Using HSE06 in PySCF, we calculate the band gap of candidates from a set of 11 crystals that contain phosphorus, one at a time, until one lies within 0.06 eV of 1.74 eV. We did not relax the structures with the same method. They had already been relaxed with LDA. The following table gives the known mean atomic mass for each candidate.

```
candidate	structure	mean atomic mass (u)
BP	zinc blende	21
InP	zinc blende	73
Al3SbP2	P3m1	44
In4SbP3	P-43m	84
Al3BP4	P-43m	27
GaIn3P4	P-43m	67
AlBP2	P-4m2	25
In3SbP2	P3m1	88
AlP	zinc blende	29
AlB3P4	P-43m	23
In2SbP	P-4m2	96
```

For crystals that contain phosphorus, earlier results suggest that the mean atomic mass and the band gap move in opposite directions: a higher mean atomic mass mostly means a smaller band gap. The choice of candidate follows this rule.

For AlBP2, the first crystal we try, the result is 1.35 eV.

Too low. We pick BP, whose mean atomic mass is lower at 21 u, and obtain 2.06 eV.

We are above the target. The next crystal, AlB3P4, has a higher mean atomic mass (23 u) and gives 1.70 eV.

Its value is close enough to 1.74 eV, which makes it the crystal we wanted. The search took three runs.